Among 13 crystals of four elements, the search looks for one with a minimum optical phonon frequency of 77 cm⁻¹, within 3 cm⁻¹. Each candidate is calculated separately with PET-OMat-S in UPET 0.3.1.

Earlier calculations give the bulk modulus of each candidate, listed below.

```
candidate	bulk modulus (GPa)
Li2TiCoAs2 (P-4m2)	58
TiAlWMo (F-43m)	190
AlFeNi3Pd3 (P-4m2)	152
Ga3In3Sb2As4 (P3m1)	47
Ni3CuAu2Sn6 (P-3m1)	92
MgCd4Te4Se (R3m)	36
HfSiGe4N8 (C2/m)	202
Co4NiCu2Ir (P2/m)	188
Ga4Sb2AsP (Pm)	53
Sc4AlInIr2 (Pmmm)	99
Mn6Co2CN (P4/mmm)	111
HfNb2WN2 (P4mm)	226
RbAlC2O6 (R-3)	61
```

The choice of candidate follows a trend from earlier results for crystals of four elements: where the bulk modulus is higher, the minimum optical phonon frequency is mostly higher as well.

1. Calculation of HfNb2WN2 comes first and gives 92 cm⁻¹.
2. Too high. The next candidate, HfSiGe4N8, has a lower bulk modulus of 202 GPa and gives 79 cm⁻¹.

This crystal is the one that was looked for, and the search ends after two runs.